At which pressure does the lattice parameter a of Al2BN3 (P6_3mc) reach 2.90 Å, within 0.01 Å? Calculations with r2SCAN in VASP answer this. The available settings are 0, 4, 8 and 12 GPa, and no others can be run.

At 0 GPa, the first value is 2.95 Å. So far the result is too high. It is known that pressure usually shortens the lattice parameters. This points to 8 GPa as the next setting, which gives 2.92 Å. A straight line through the last two runs reaches the target at about 13.3 GPa. The nearest available setting is 12 GPa, which gives 2.90 Å. This result is close enough to the target, so no further run is needed.